**Matching a wanted formation energy within a set of crystals that contain titanium**

We now ask which of 11 crystals that contain titanium has a formation energy of -2.07 eV/atom, within 0.10 eV/atom. The formation energy is calculated with PBEsol in the unnamed code, one candidate at a time.

The following table gives the volume per atom for each candidate, as obtained in earlier calculations.

```
candidate	structure	volume per atom (Å³)
TiO2	rutile	10.33
TiS2	rutile	18.92
Ti3Cu2Mo	P-3m1	14.37
Ba3TiTa2O9	P-3m1	13.21
TiAl4Cu	I4/mmm	18.22
TiIn3C3	P6_3/mmc	15.00
Sc2TiN3	P-3m1	10.41
Ba3Ti2TaO9	P-3m1	12.89
TiNb2CN2	Amm2	10.52
TiPd2	Immm	14.84
TiAlCoRu	F-43m	12.79
```

Earlier results for crystals that contain titanium show that those with a larger volume per atom mostly have a higher formation energy. We use this to guide the choice of candidates.

For TiAlCoRu, the first crystal we calculate, the formation energy is -0.73 eV/atom. We are above the target, and a crystal with a smaller volume per atom comes next: TiO2, at 10.33 Å³. Its result is -3.11 eV/atom. The last two results give a linear estimate. The target should lie at a volume per atom of about 11.40 Å³. Among those left, TiNb2CN2 is closest at 10.52 Å³. It yields -1.00 eV/atom. This is too high, so we turn to a crystal with a smaller volume per atom: Sc2TiN3, whose volume per atom is 10.41 Å³. It gives -2.04 eV/atom. Since this falls within the tolerance, this crystal is the answer, found after four runs.